We look for the biaxial strain in the (001) plane that gives Al2Ni9Pd (P4/mmm) a maximum atomic spin moment of 0.435 μB, to within 0.007 μB. Each run is a WC calculation in Quantum ESPRESSO. All structures come from an earlier relaxation with PBE. For this search, the available settings are -3, -2, -1 and 0 %. Values in between cannot be calculated.

We start at −1 %. The result is 0.483 μB.

That is too high. One run does not show which way to go. So a second run follows at −2 %. It gives 0.452 μB.

A straight line through the last two runs reaches the target near −2.5 %. The closest available setting is −3 %. It gives 0.417 μB.

At this point the search stops. Neither −3 % nor −2 % is within the tolerance, although 0.435 μB lies between their results. The two are neighbours. Closest is −2 %, with 0.452 μB. Interpolating linearly gives about −2.5 % for the target.

All runs so far appear in the next table. They are given in the order in which they were made.

```
strain (%)  max. spin moment of an atom (μB)
−1                                     0.483
−2                                     0.452
−3                                     0.417
```